**Searching point defects in crystals that contain sulfur for a set change in volume per atom**

Which of 13 point defects in crystals that contain sulfur had a change in volume per atom of 0.8 %, within 0.2 %? We calculated one candidate after another with r2SCAN in VASP. From earlier calculations, the candidates had the following values of distance to the site's neighbours:

```
candidate  crystal structure                      defect  mean distance to neighbours (Å)
Cd4Se3S                P-43m  Ga-doped, cell of 32 atoms                            2.442
TiSn3S8                 R-3m   N-doped, cell of 24 atoms                            2.052
Hg4Se3S                 P3m1  Sb-doped, cell of 32 atoms                            2.710
AgGaS2                 I-42d                      25% Pt                            2.412
TlBS3                 P2_1/c                      25% Si                            3.172
Ge3C2S2                   P3  Cl-doped, cell of 28 atoms                            2.583
AlIn3S6                   R3  Sn-doped, cell of 30 atoms                            2.697
ReSeS                  F-43m   N-doped, cell of 24 atoms                            2.053
Co3S4                  Fd-3m  Al-doped, cell of 28 atoms                            2.356
Cd6SeS5                   Cm   P-doped, cell of 24 atoms                            2.529
Cd4SeS3                 P3m1                      25% Al                            2.461
ZrHfGe2S2               P4mm                      25% Si                            2.685
Zn3TeSeS                P3m1  Sb-doped, cell of 36 atoms                            2.547
```

For point defects in crystals that contain sulfur, a larger distance to the site's neighbours had mostly come with a larger change in volume per atom in earlier results, so the search followed that trend. The change in volume per atom of Ga-doped Cd4Se3S, the first candidate, was −0.2 %. To bring the value up, we picked Cl-doped Ge3C2S2, with a larger distance to the site's neighbours of 2.583 Å, and obtained 2.1 %. From a straight line through the two latest results, the target lay near a distance to the site's neighbours of 2.503 Å. We took P-doped Cd6SeS5, at 2.529 Å, and obtained 0.1 %. The result was below the target, so Sb-doped Zn3TeSeS came next, at a larger distance to the site's neighbours of 2.547 Å. It gave 0.8 %. This was the crystal the search had been looking for, found after four runs.